Among 13 crystals of space group I4/mmm, one with a volume per atom of 13.8 Å³, within 0.6 Å³, is sought. Calculations use PBE in the unnamed code, one candidate per run. Each candidate's mean atomic mass is known in advance:

| candidate | mean atomic mass (u) |
|---|---|
| Zn2SbO4 | 45 |
| Ni3F | 49 |
| Mg3Cd2S5 | 46 |
| BiH | 105 |
| Sb4O | 101 |
| In2GeS2 | 73 |
| ScPb2 | 153 |
| Al3C | 23 |
| Zr2PdN4 | 49 |
| CaB2 | 21 |
| Sn4Se3S | 93 |
| NbAl2F3 | 34 |
| W3Bi | 190 |

For crystals of space group I4/mmm, earlier results link a higher mean atomic mass to a larger volume per atom in most cases. This trend guides which candidate comes next.

1. The search starts with CaB2: volume per atom is 12.1 Å³.
2. To raise the value, Zn2SbO4 (mean atomic mass 45 u, so higher) is tried: 13.3 Å³.

The result lies within the tolerance, so the search stops at this crystal.